# A search among crystals of space group R-3m for a chosen effective electron mass

Which of 12 crystals of space group R-3m has an effective electron mass of 0.217 mₑ, within 0.030 mₑ? The effective electron mass is calculated for one candidate at a time, with LDA in SIESTA 5.4.2. Below is the minimum direct gap of each candidate, taken from earlier calculations.

```
candidate   minimum direct gap (eV)
Zn2Ga3InO8                     2.23
SrPbSe2                        1.44
NaN3                           4.09
NaNbN2                         1.29
Na3LiO2                        1.14
Mg2ZnCdO4                      2.01
HfIN                           2.05
AlCuO2                         2.63
MgPbS2                         1.36
ZrNCl                          2.06
Al4C3                          1.98
YAgO2                          3.05
```

The choice is guided by earlier results. In crystals of space group R-3m, a larger minimum direct gap mostly comes with a larger effective electron mass.

The first candidate is YAgO2. Its effective electron mass comes out at 0.605 mₑ. The value is above the target. Next is Zn2Ga3InO8, with a smaller minimum direct gap of 2.23 eV. It gives 0.229 mₑ. It meets the tolerance. This crystal is the answer, found after two runs.